## A search of crystals of space group P6_3/mmc for a prescribed density

Among 11 crystals of space group P6_3/mmc, we seek a crystal whose density equals 6.3 g/cm³ to within 0.2 g/cm³. Candidates are calculated one after the other with PBEsol, using VASP. For all candidates the mean atomic mass is available in advance. It is listed below.

```
candidate	mean atomic mass (u)
Mg3Sn	48
ScAlSe3	62
Cs3CuO	96
Nb3Sn	99
Rh	103
Nb2InC	78
CdNi2Si	64
ZrClF	49
AlAuS2	72
V4AlC3	33
TiCd2	91
```

In earlier results for crystals of space group P6_3/mmc, the mean atomic mass and the density mostly rise together, a higher mean atomic mass corresponding to a higher density. This trend directs the search.

ScAlSe3 is calculated first and gives 4.4 g/cm³. This is too low, so a crystal with a higher mean atomic mass is taken next: Nb2InC, with a mean atomic mass of 78 u. It gives 8.4 g/cm³. The last two results, connected by a straight line, point to a mean atomic mass of about 70 u. The next candidate is therefore AlAuS2, whose mean atomic mass of 72 u is closest. Its result is 6.3 g/cm³. With 6.3 g/cm³, AlAuS2 satisfies the target, and the search is complete after three runs.